Among 9 crystals of three elements, we look for one whose effective electron mass is 0.48 mₑ, allowing 0.01 mₑ. Each candidate's effective electron mass is calculated in turn using r2SCAN in VASP 6.6.1. Before these calculations, the structures were relaxed with PBE, which is not the method used for the values themselves. We begin from the band gaps obtained in earlier calculations, shown for each candidate in the table that follows.

| candidate | structure | band gap (eV) |
|---|---|---|
| CsNbO3 | R3m | 3.6 |
| Sc5In3N8 | Pmm2 | 1.3 |
| Al3SbAs2 | Imm2 | 1.4 |
| Sc3In2N5 | I4/mmm | 0.9 |
| SiSn3S8 | C2 | 2.5 |
| Zn3CdSe4 | Amm2 | 1.4 |
| SnSiO4 | P-3m1 | 2.2 |
| K2NaCl3 | I4/mmm | 5.6 |
| Mg3Zn5Te8 | Pm | 2.0 |

For crystals of three elements, earlier results indicate that the band gap and the effective electron mass mostly rise together, with a larger band gap going with a larger effective electron mass. We let this guide the search.

1. We start with Sc5In3N8 and obtain an effective electron mass of 0.38 mₑ.
2. Since the result is below the target, we turn to a crystal with a larger band gap, namely Al3SbAs2 (1.4 eV). It gives 0.34 mₑ.
3. This goes against the rule of thumb, since Al3SbAs2 lands further from the target. Other things than the band gap matter too, and the search carries on. Since the result is below the target, we turn to a crystal with a larger band gap, namely SnSiO4 (2.2 eV). It gives 0.47 mₑ.

With 0.47 mₑ, SnSiO4 meets the target of 0.48 mₑ, and the search ends after three runs.